This search goes through 12 crystals that contain sulfur looking for a density of 10.6 g/cm³ within 0.2 g/cm³. The density of each candidate comes from a separate PBEsol+D4 calculation in GPAW.

Each candidate's mean atomic mass is available from the outset and is listed below.

| candidate | mean atomic mass (u) |
|---|---|
| ZnS (zinc blende) | 48.72 |
| TaS2 (P6_3/mmc) | 81.69 |
| Cd2SeS (P3m1) | 83.96 |
| Na2S (antifluorite) | 26.01 |
| WS2 (P6_3/mmc) | 82.65 |
| PtS (P4_2/mmc) | 113.57 |
| ZrS (rock salt) | 61.64 |
| Zn2SeS (P-4m2) | 60.45 |
| CdS (zinc blende) | 72.23 |
| PtS2 (CdI2 type) | 86.40 |
| MnS (zinc blende) | 43.50 |
| TiS2 (CdI2 type) | 37.33 |

Earlier results for crystals that contain sulfur show that those with a higher mean atomic mass mostly have a higher density. This guides which candidate to try next.

The first candidate is ZrS, and its density comes out at 6.0 g/cm³. Since we fell short, the next choice is PtS, with a higher mean atomic mass of 113.57 u. Its result is 10.5 g/cm³. This is the crystal we were looking for, and the search ends here.